Calculations with PBEsol, run in the unnamed plane-wave code, are used to find the biaxial strain in the (001) plane that gives SrAuSi3 (I4mm) a volume per atom of 19.28 Å³ within 0.02 Å³. Runs may be made at 0, +0.75, +1.5 and +2.25 %. No other settings are possible.

Starting at +0.75 %, the result is 19.14 Å³. The value obtained is too low. Physically, stretching a crystal usually gives it more volume. The search accordingly proceeds to +2.25 %, with a result of 19.45 Å³.

A linear estimate through the two latest runs gives about +1.43 %. The run at the nearest setting, +1.5 %, yields 19.29 Å³. This agrees with the target of 19.28 Å³ within the tolerance. The search stops.

All runs described above are listed below in the order in which they were made.

```
strain (%),volume per atom (Å³)
0.75,19.14
2.25,19.45
1.5,19.29
```